## The ionisation energy of films that contain chlorine and a search for a target value

Here the question is which of 11 films that contain chlorine has an ionisation energy of 5.8 eV, within 0.1 eV. To answer it, I calculate the ionisation energy with LDA in GPAW 26.7.0, one crystal at a time. Before these calculations, I relaxed the crystal structures with r2SCAN. I start from the band gap of each candidate, known from earlier calculations:

```
candidate,crystal structure,film,band gap (eV)
PbCl2(010),Pnma,6.7 Å,2.63
Ba2TlPCl2(11-20),P-6m2,8.9 Å,0.41
CsClO4(001),F-43m,12.1 Å,5.43
ZrBN2Cl(100),I-4m2,7.8 Å,2.29
InCl(100),Cmcm,8.6 Å,1.74
CaCl2(001),Pnnm,10.3 Å,4.79
YH2Cl(11-20),P6/mmm,15.2 Å,0.64
Cd2PCl(11-20),P3m1,8.6 Å,0.74
CsTlICl(110),P4mm,13.7 Å,2.86
KClO3(11-20),R3m,17.1 Å,5.21
CdCl2(001),Pnnm,5.8 Å,2.28
```

Among films that contain chlorine, a larger band gap mostly goes with a higher ionisation energy, as earlier results show. This tells me which candidate to try.

First I calculate PbCl2(010), which gives 7.5 eV. The result lies above the target. Next I take Ba2TlPCl2(11-20), with a smaller band gap of 0.41 eV, and obtain 3.1 eV. A linear estimate based on the last two results points to a band gap of about 1.77 eV. With 1.74 eV, InCl(100) is the closest candidate left. It gives 5.5 eV. A straight line through the last two results puts the target at a band gap of about 1.91 eV. Of the crystals left, CdCl2(001) comes nearest, with 2.28 eV, and it gives 7.5 eV. My four runs did not turn up the crystal I was after. Judging by the results and by the rule that steered the search, its band gap ought to lie between 1.74 eV and 2.28 eV. I have no untried candidate there, so I stop. The best I found was InCl(100), at 5.5 eV.